The question here is which of 9 crystals that contain gallium has a band gap of 1.707 eV, within 0.100 eV. The band gap was calculated with HSE06@PBE in GPAW, for one candidate at a time. We did not relax the structures again. They had already been relaxed with PBEsol. The table below lists the mean atomic mass of each candidate, which is already known.

| candidate | mean atomic mass (u) |
|---|---|
| AlGa4Sb5 (I-4) | 91.47 |
| Sr2TaGaO6 (P4/mcc) | 52.19 |
| GaBiO3 (R-3) | 65.34 |
| Ga3SbAs2 (Cc) | 80.13 |
| GaInSeS (Pm) | 73.89 |
| Ga2CS (R3m) | 45.88 |
| Al3Ga2InAs5P (Cm) | 61.73 |
| AlGa7P8 (P-4m2) | 47.68 |
| Al2Ga2CO4 (Cc) | 29.94 |

The choice is guided by earlier results for crystals that contain gallium: those with a higher mean atomic mass mostly have a smaller band gap.

For the first candidate, AlGa4Sb5, the calculation yields a band gap of 0.987 eV. The value lies below the target. A crystal with a lower mean atomic mass is therefore next: GaInSeS, whose mean atomic mass is 73.89 u. It gives 1.428 eV. A linear estimate from the last two results places the target near a mean atomic mass of 62.77 u. The closest remaining candidate is Al3Ga2InAs5P, at 61.73 u, which gives 1.777 eV. That matches the target of 1.707 eV, so this is the crystal sought, found after three runs.